Our goal here is a band gap of 1.609 eV for SiGe3 (R3m), within 0.030 eV. We vary the thickness of a hydrogen-capped film with (11-20) faces and calculate each setting with PBE+D3 in SIESTA. We don't relax the structures in these runs. That step uses LDA, a different method, and happens first. Here the calculations cover 5.9, 7.9, 9.8 and 11.8 Å and no other settings.

The first run, at 11.8 Å, gives 1.044 eV.

Starting at an end of the range, we get a value that is too low. That leaves one direction to search in. 7.9 Å comes next and gives 1.324 eV.

The last step helps but doesn't reach the target, so we continue to 5.9 Å. That gives 1.620 eV.

We are within the tolerance now, so we can stop. In total it takes three runs.